Runs with PBE in CP2K search for the biaxial strain in the (0001) plane that brings the band gap of GaInO3 (P6_3/mmc) to 1.262 eV, within 0.010 eV. Runs are possible only at -1.6, -0.8, 0, +0.8 and +1.6 %.

Starting at −0.8 % yields 1.328 eV. Above target. A second run at +0.8 % is needed to see the direction, and it gives 1.186 eV. By a linear estimate, the target lies near −0.06 %. The next run uses the nearest setting, 0 %, and returns 1.256 eV. This lies within the tolerance. Done in three runs.

The table gives every run, in order of execution.

```
strain (%)  band gap (eV)
−0.8                1.328
0.8                 1.186
0                   1.256
```